Search over strain along [001] under uniaxial stress for Zr3HfO8 (Pmm2): the volume per atom should come to 11.43 Å³ within 0.01 Å³. Calculations: PET-MAD-S 1.6, UPET. Only the settings 0, +1, +2 and +3 % are open for runs.

Initial setting 0 % gives 11.25 Å³. The value so far is too low. Since stretching a crystal usually gives it more volume, the next setting is +1 %, which gives 11.34 Å³. From a linear estimate, the target lies at about +2.0 %. Running the nearest setting, +2 %: 11.43 Å³. This is within the tolerance, so the search ends.